Biaxial strain in the (100) plane required for a given minimum direct gap in BaZr2PbO6 (Amm2)

The search determines the biaxial strain in the (100) plane at which the minimum direct gap of BaZr2PbO6 (Amm2) reaches 3.70 eV to within 0.01 eV, using PBEsol calculations in SIESTA. The runs are restricted to -3, -2, -1 and 0 %.

At -1 % the result is 3.65 eV. As the value is too low and the trend unknown, a second run at -2 % yields 3.61 eV. By a straight line through the two latest runs, the target lies at about +0.3 %, so 0 % is next, giving 3.70 eV. The search ends at 0 %, where the value of 3.70 eV meets the target.